The goal is to find, among 14 nitrogen-doped crystals, a crystal whose substitution energy is -1.294 eV to within 0.300 eV. The substitution energy was computed with PBE in VASP, candidate by candidate.

Here is the change in volume per atom for each candidate, taken from earlier calculations:

| candidate | crystal structure | defect | change in volume (%) |
|---|---|---|---|
| La2O3 | P-3m1 | N-doped, +1% biaxial strain in the (0001) plane, cell of 30 atoms | 0.439 |
| ZnBe3O4 | Amm2 | N-doped, cell of 32 atoms | 0.977 |
| ZnCdO2 | R3m | N-doped, cell of 28 atoms | 0.045 |
| MgAl2O4 | R3m | N-doped, cell of 28 atoms | 0.971 |
| HfNbAlC | P-3m1 | N-doped, cell of 32 atoms | -0.312 |
| Mg3ZnO4 | P2_1/m | N-doped, cell of 32 atoms | 0.435 |
| Ba2LaTaCu2O8 | P4/mmm | N-doped, cell of 28 atoms | -0.574 |
| LiNbMnO4 | P4_322 | N-doped, cell of 28 atoms | -1.035 |
| Al2CS | R3m | N-doped, −2% biaxial strain in the (0001) plane, cell of 28 atoms | -0.766 |
| Zn2CdS3 | R3 | N-doped, cell of 24 atoms | -3.973 |
| WSiC2 | R3m | N-doped, cell of 28 atoms | -0.687 |
| AlGa2InAs4 | R3m | N-doped, cell of 32 atoms | -3.584 |
| HfSnO4 | Cmmm | N-doped, cell of 24 atoms | 0.763 |
| YNbO4 | P2/c | N-doped, cell of 24 atoms | 0.708 |

What helps here is that, in earlier results for nitrogen-doped crystals, a larger change in volume per atom has mostly come with a higher substitution energy. So the change in volume per atom can guide which one to check.

I started with N-doped Al2CS, which gives -1.736 eV.

Too low. Moving to a larger change in volume per atom, the next candidate is N-doped Ba2LaTaCu2O8 (-0.574 %), which gives 4.985 eV.

Since the result is above the target, I picked a crystal with a smaller change in volume per atom, N-doped WSiC2 with -0.687 %, and got -1.478 eV.

This one meets the target of -1.294 eV, so the search ends here after three runs.